### Biaxial strain in the (001) plane needed to reach a target density in SiO2 (rutile)

We look for the biaxial strain in the (001) plane at which the density of SiO2 (rutile) equals 4.33 g/cm³, allowing a tolerance of 0.01 g/cm³. The answer comes from calculations with PET-MAD-S 1.6+D3(BJ) in UPET. For this question, results exist at -0.75, 0, +0.75 and +1.5 % only.

At 0 %, the starting point, the result is 4.30 g/cm³. The value so far is too low. Since stretching a crystal usually lowers its density, the next setting to try is -0.75 %, which gives 4.35 g/cm³. The search ends without a match. Settings -0.75 % and 0 % sit next to each other and their results enclose 4.33 g/cm³, yet both fall outside the tolerance. The best available choice is -0.75 %, giving 4.35 g/cm³, and a straight line between the two results would reach the target near -0.45 %.